## Which of the crystals that contain caesium has the wanted volume per atom

The aim is to find, among 12 crystals that contain caesium, one whose volume per atom is 41.2 Å³ within 1.0 Å³. Candidates are done one at a time, with PBE in VASP.

The candidates and their known mean atomic mass are as follows:

| candidate | structure | mean atomic mass (u) |
|---|---|---|
| Cs2AsPH4O8 | Pm | 31 |
| CsTmCoS3 | Cmcm | 76 |
| CsRbSnBr2Cl4 | I-4m2 | 71 |
| Cs2CdCl2F2 | I4/mmm | 70 |
| CsRbMg2Cl6 | P-6m2 | 48 |
| CsC8 | Fddd | 25 |
| Cs2AuPtH6 | Fm-3m | 66 |
| CsMnI3 | P6_3/mmc | 114 |
| Cs2CdSe2O6 | R-3m | 57 |
| CsRbLi4I6 | C2/m | 84 |
| CsLiS | P6_3/mmc | 57 |
| CsRbF2 | P4/mmm | 64 |

Earlier results for crystals that contain caesium show that a higher mean atomic mass mostly goes with a larger volume per atom. This guides the choice among the candidates.

The search starts with CsTmCoS3. The result is 26.6 Å³. The result is below the target, so a crystal with a higher mean atomic mass comes next. This is CsMnI3, with 114 u. Its result is 42.3 Å³. Since this exceeds the target, the search moves to a lower mean atomic mass. CsRbLi4I6 has 84 u and gives 37.3 Å³. The search ends without a match. The results so far and the rule behind the search put the wanted mean atomic mass between 84 u and 114 u. No untried candidate falls in that range. The closest result was for CsMnI3, at 42.3 Å³.